The search seeks, among 10 crystals of space group I4/mmm, one with a longitudinal speed of sound of 5.79 km/s to within 0.20 km/s, calculating each candidate in turn with PBEsol in the unnamed code. From earlier calculations, the candidates have the following mean nearest-neighbour distances.

\begin{tabular}{lr}
\hline
candidate & mean nearest-neighbour distance (Å) \\
\hline
Ca4As2O & 2.5473 \\
Cd5Te4Se & 2.8989 \\
ZrCo2Si2 & 2.3497 \\
Nb2W3 & 2.7533 \\
Nb3CN2 & 2.1766 \\
Ti2GaCu & 2.7149 \\
Ti3VC4 & 2.1144 \\
LiPt8 & 2.6880 \\
CrRe2MoO12 & 1.8333 \\
V7Ir & 2.5376 \\
\hline
\end{tabular}

In earlier results for crystals of space group I4/mmm, those with a larger mean nearest-neighbour distance mostly showed a lower longitudinal speed of sound. Candidates are chosen with this in mind.

Starting with LiPt8, the result is 4.43 km/s. Too low, so the search turns to a smaller mean nearest-neighbour distance, choosing V7Ir (2.5376 Å), which gives 6.19 km/s. The last two results, joined by a straight line, point to a mean nearest-neighbour distance near 2.5718 Å. Among those left, Ca4As2O at 2.5473 Å is closest, and it gives 5.86 km/s. The search ends here, as this crystal fulfils the requirement.